**A crystal with a chosen Young's modulus among crystals that contain gallium**

Task: among 11 crystals that contain gallium, find one with a Young's modulus of 144.2 GPa, within 7.0 GPa. Method: PBE. Program: the unnamed code. One candidate per run. The candidates and their mean nearest-neighbour distance, as known from earlier calculations, are as follows.

| candidate | mean nearest-neighbour distance (Å) |
|---|---|
| GaIn4Bi5 (I-4m2) | 2.9223 |
| GaCuSeS (Cc) | 2.3431 |
| Al3GaSe6 (R3) | 2.5482 |
| Ga3SbAs2 (I-4m2) | 2.5383 |
| AlGa2As2N (Pm) | 2.1836 |
| Ga2Te2S (Cc) | 2.4678 |
| Ga5In3N8 (P3m1) | 1.9978 |
| Ga5InP6 (Cm) | 2.3932 |
| AlGaIn2O6 (R3) | 1.9827 |
| LaAl2GaO6 (R3) | 1.9743 |
| AlGaIn2P4 (Cm) | 2.4318 |

Earlier data on crystals that contain gallium: mean nearest-neighbour distance and Young's modulus mostly move in opposite directions. So a larger mean nearest-neighbour distance points to a lower Young's modulus. This guides the selection. The search starts with Ga2Te2S. Result: 34.4 GPa. Below the target. Next candidate: LaAl2GaO6, with a smaller mean nearest-neighbour distance of 1.9743 Å. Result: 207.7 GPa. A straight line through the last two results puts the target at a mean nearest-neighbour distance of about 2.1551 Å. Of the candidates left, AlGa2As2N comes nearest with 2.1836 Å, and it gives 115.2 GPa. Too low. So the next candidate has a smaller mean nearest-neighbour distance. This is Ga5In3N8, at 1.9978 Å. Result: 194.3 GPa. Search ended. Based on the results so far and the search rule, the wanted crystal should have a mean nearest-neighbour distance between 1.9978 Å and 2.1836 Å. No untried candidate lies in this range. The closest result was that of AlGa2As2N, with 115.2 GPa.